The question for BaSrCu2O4 (Amm2) is this: at which strain along [100] under uniaxial stress does its density come to 5.359 g/cm³, within 0.004 g/cm³? Calculations with PBE in GPAW 26.7.0 will tell us. Here the choice is limited: a run can be performed at -1.6, -0.8, 0, +0.8 and +1.6 %, and at no other setting.

We begin at 0 %, where the calculation yields 5.383 g/cm³. To correct a value that is too high, we use the fact that stretching a crystal usually lowers its density. It points to +1.6 % as the next setting, for which we find 5.337 g/cm³. The straight line through the two most recent runs crosses the target at about +0.83 %. Taking the closest available setting, +0.8 %, we find 5.360 g/cm³. Since this is within the tolerance of the target, the search ends at this point.